Screening crystals that contain gallium by band gap

Among 11 crystals that contain gallium, I looked for one with a band gap of 0.909 eV, within 0.080 eV, calculating the band gap with PBEsol in FLEUR for one candidate at a time. Before these calculations, the structures were relaxed with PBE. For all candidates the mean atomic mass was already available, as follows:

```
candidate,mean atomic mass (u)
AlGaInP3 (Cm),50.7
GaInN2 (P3m1),53.1
Ga3InSb2As2 (P3m1),89.7
GaPb4 (I4/mmm),179.7
YAl2GaN4 (P3m1),33.6
Ti2AlGa (P4/mmm),48.1
AlGa2InO6 (R3),37.7
GaIn3Sb4 (P-43m),112.7
AlGaAg2O4 (P-3m1),47.1
Sc2AlGaN4 (Cm),30.3
AlGaSbP (R3m),62.4
```

Among crystals that contain gallium, a higher mean atomic mass has mostly gone together with a smaller band gap in earlier results, and this guided the search.

The search began with Ti2AlGa, which gave 0.000 eV.

This value is too low. A lower mean atomic mass was called for, so I chose Sc2AlGaN4, at 30.3 u, which gave 0.958 eV.

This crystal is therefore the one sought, found after two runs.